At which pressure does the transverse speed of sound of SrS (rock salt) reach 3.135 km/s, within 0.004 km/s? We answer this with PBEsol calculations in VASP 6.6.1. Only the settings 0, 1, 2, 3 and 4 GPa are available for runs.

The first run, at 0 GPa, gives 3.049 km/s. The first result, taken at an end of the range, was too low. This leaves only one direction open. Running with 1 GPa gives 3.076 km/s.

A straight line through the last two points hits the target at about 3.2 GPa. At 3 GPa, the closest available, we obtain 3.118 km/s. The linear estimate from the last two runs is about 3.8 GPa. We use the closest setting, 4 GPa, and get 3.135 km/s. The target is reached at 4 GPa, with 3.135 km/s. This took four runs.